We look among 13 crystals that contain hydrogen for a band gap of 4.291 eV, within 0.200 eV. The band gap is computed for a single candidate at a time, using LDA in Quantum ESPRESSO. These calculations start from structures that were already relaxed with PBE. The table below gives the mean atomic mass of each candidate, which is known in advance.

```
candidate,structure,mean atomic mass (u)
Ba2Hf2H3N3,P-4m2,67.67
TaNbH2O6,R3,37.19
Na3VH6O7,R3,14.00
Na3PH6O7,R3,12.82
ScTaH2,Pmmm,56.98
Na3NbH6O7,R3,16.47
Na3LiH4,Pm-3m,9.99
Na3TaH6O7,R3,21.64
CaHI,P6_3/mmc,56.00
MnH4BrClO2,Cm,22.92
Na3AsH6O7,R3,15.41
CdHClO,P6_3mc,41.22
LaH3,Fm-3m,35.48
```

Among crystals that contain hydrogen, a higher mean atomic mass mostly goes with a smaller band gap, according to earlier results. The search uses this to pick the next candidate.

The first candidate is Na3TaH6O7. Its band gap comes out at 4.084 eV.

The result is below the target. We turn to a crystal with a lower mean atomic mass: Na3NbH6O7, at 16.47 u. Its result is 4.257 eV.

That is close enough to 4.291 eV. The search among the crystals ends here.